Locating a target minimum direct gap within a set of crystals that contain barium

We sought which of 9 crystals that contain barium has a minimum direct gap of 2.7 eV, within 0.1 eV, calculating the minimum direct gap one candidate at a time with PBE in CP2K 2026.2. For each candidate, the table below gives the formation energy obtained in earlier calculations.

| candidate | formation energy (eV/atom) |
|---|---|
| Ba3Ti2PbO9 (Amm2) | -2.5918 |
| Ba2SrTi3O9 (Pmm2) | -3.1170 |
| BaSrMg4Bi4 (P-3m1) | -0.5881 |
| Ba2Sn3PbO9 (P4/mmm) | -1.7622 |
| Ba2SrHf3O9 (Cmmm) | -3.4313 |
| BaCaTi2O6 (Amm2) | -3.1024 |
| Ba2HgB2O6 (R-3m) | -2.2236 |
| Ba2ZrTiO6 (Pmm2) | -3.1790 |
| BaCaYTaO6 (F-43m) | -3.1186 |

Earlier results for crystals that contain barium show that those with a higher formation energy mostly have a smaller minimum direct gap. This guides the choice among the candidates.

The first candidate is BaCaYTaO6, with a calculated minimum direct gap of 3.4 eV.

The value lies above the target, and the next candidate, Ba3Ti2PbO9, has a higher formation energy of -2.5918 eV/atom. It yields 1.8 eV.

On a linear estimate from the two most recent results, the target corresponds to a formation energy near -2.8881 eV/atom. The closest remaining candidate is BaCaTi2O6, at -3.1024 eV/atom. Its result is 2.6 eV.

The search therefore ends with this crystal, which is the one that was sought.